The aim here is to find the uniaxial strain along z at which the pressure of TlBiS2 (R-3m) reaches -0.63 GPa, to within 0.04 GPa. This was done with calculations using PBE in the unnamed plane-wave code. For this part of the report, the only settings that could be modelled were +0.6, +1.2, +1.8, +2.4 and +3 %.

The search began with a run at +0.6 %, giving -0.22 GPa.

It is known that stretching a crystal lowers the pressure in it. As the result up to this point was too high, this pointed towards +1.8 %, which gave -0.64 GPa.

This is close enough to -0.63 GPa to meet the tolerance, and so the search ended.

An interpolation between the runs suggests that exactly -0.63 GPa corresponds to about +1.771 %.